Using PBEsol in the unnamed code, I vary the thickness of a film with (11-20) faces until the minimum direct gap of Li2BrCl (P3m1) is 5.20 eV to within 0.02 eV. For this, I am restricted to runs at 4, 8, 12 and 16 Å.

Starting at 8 Å, I get 5.30 eV. That is too high, and one run does not tell me which way to go, so I made a second run at 16 Å. It gives 5.16 eV. The target lies between the results at 8 Å and 16 Å, so I tried 12 Å, which lies between them. It gives 5.21 eV. This is within tolerance, so the search ends after three runs.